Here the target is an in-plane stress of 3.27 GPa for Fe2Co3Pt (Cmmm), within 0.60 GPa, and the quantity we vary is the biaxial strain in the (100) plane. Calculations are done with EAM in LAMMPS 22 Jul 2025. Keep in mind that calculations are available only at -1.6, -0.8, +0.8 and +1.6 %, so the answer has to be one of these settings.

The calculation at +1.6 % comes out at 5.61 GPa.

So far the result is too high. Recall that more stretching needs more tensile stress. Following that, we try -0.8 % next and obtain -3.31 GPa.

The linear estimate through the last two runs is about +0.97 %. At +0.8 %, the nearest setting available, the result is 2.96 GPa.

This meets the target of 3.27 GPa within the tolerance, so no further runs are needed.